At which pressure does the density of CdO (rock salt) reach 8.46 g/cm³? A deviation of 0.02 g/cm³ is allowed. The runs use PET-OMAD-S in UPET 0.3.1. The settings at which a calculation may be performed are restricted to 0, 2, 4, 6 and 8 GPa.

The search begins at 0 GPa. There the value is 8.23 g/cm³. So far the result was too low. It is known that pressure raises the density. That pointed to 4 GPa as the next setting. The run gave 8.45 g/cm³. The value is close enough to the target. No further runs are needed.